Among 12 crystals that contain nitrogen, find one with an effective electron mass of 0.26 mₑ to within 0.01 mₑ. Each candidate needs its own LDA calculation in CP2K. Structural relaxation was done first, with r2SCAN, not with the method used for the values here.

Each candidate's band gap is already known from earlier work. Here they are.

```
candidate,band gap (eV)
GeSn5N8 (F-43m),0.485
In2BN3 (P6_3mc),0.456
Sc2InN3 (Immm),1.024
ScGa3N4 (Pm),2.173
SiGe5N8 (I-4),2.389
YScGa4N6 (Cm),2.616
YAl4Ga3N8 (Cm),2.340
Al2GaInN4 (P-6m2),1.322
Al3Ga2In3N8 (Pm),1.169
YSc4InN6 (Cm),0.468
Mg3Al2N4 (C2/c),2.887
AlN (wurtzite),4.346
```

We use a rule from earlier results for crystals that contain nitrogen. A larger band gap usually comes with a larger effective electron mass. This guides the choice. The first candidate is ScGa3N4. Its effective electron mass comes out at 0.21 mₑ. That is too low. So we pick a crystal with a larger band gap: Mg3Al2N4, whose band gap is 2.887 eV. It gives 0.28 mₑ. The last two results, joined by a straight line, point to a band gap of roughly 2.683 eV. Next: YScGa4N6 (2.616 eV), result 0.49 mₑ. The result for YScGa4N6 moved away from the target, against the rule of thumb. So the band gap is not all that counts. We carry on. A smaller band gap should bring the value down. So we try YAl4Ga3N8, at 2.340 eV. The result is 0.26 mₑ. That is the crystal we wanted. It took four runs.